The task is to find which of 11 crystals of two elements has a density of 6.4 g/cm³, to within 0.5 g/cm³. The density is calculated for one candidate at a time with PBEsol in Quantum ESPRESSO. Each candidate's mean atomic mass is known in advance, as shown here.

```
candidate,structure,mean atomic mass (u)
ZrTe2,C2/m,115
AgCl,zinc blende,72
Si3Sn5,P-43m,85
TiNb,Pmm2,70
InHg2,I4/mmm,172
BaCa,CsCl type,89
PtW,Pmma,189
Pt5B4,P6_3/mmc,113
SiSn,I2_12_12_1,73
MgO,NiAs type,20
AgW,Cmmm,146
```

In crystals of two elements, earlier calculations show the density tending to be higher when the mean atomic mass is higher. Candidates are chosen with this in mind. Starting with AgW, the density comes out at 15.2 g/cm³. Being too high, this points towards a lower mean atomic mass. The candidate SiSn, with a mean atomic mass of 73 u, gives 4.6 g/cm³. The straight line through the two latest results meets the target at a mean atomic mass of about 85 u. Among the remaining crystals Si3Sn5, with 85 u, is closest, and its result is 4.9 g/cm³. The value falls short of the target. We therefore moved to BaCa, whose mean atomic mass is higher at 89 u, and obtained 3.0 g/cm³. BaCa departs from the rule of thumb, its result lying further from the target, so the mean atomic mass alone is an imperfect guide. Next comes ZrTe2, chosen for its higher mean atomic mass of 115 u because the last result was too low, and it yields 6.7 g/cm³. This crystal fits the target, and the search stops here.